This search goes through 10 crystals that contain tungsten until one reaches a transverse speed of sound of 2.75 km/s within 0.04 km/s. Calculations use PET-OMat-S in UPET, one candidate at a time.

Earlier calculations give the following values of mean nearest-neighbour distance for the candidates.

```
candidate,structure,mean nearest-neighbour distance (Å)
MnAl2W,P4/mmm,2.74
Lu2WMoO8,Immm,1.99
ScVW,Imma,2.79
W5Mo2N7,P-6m2,2.19
TaW5N6,Pm,2.20
W6Mo,Fmmm,2.75
NbWSi2,R-3m,2.53
WSiGe,Cm,2.63
TiWCN,P2/m,2.13
TaW2Mo,Cmm2,2.74
```

The choice of candidate follows a trend seen in earlier results for crystals that contain tungsten: a larger mean nearest-neighbour distance mostly comes with a lower transverse speed of sound. The first candidate is ScVW, with a transverse speed of sound of 1.81 km/s. The value falls short. TaW5N6, with a smaller mean nearest-neighbour distance of 2.20 Å, is tried next and gives 3.06 km/s. Above the target, so the search turns to a larger mean nearest-neighbour distance. NbWSi2, at 2.53 Å, yields 2.75 km/s. This is the crystal the search was looking for.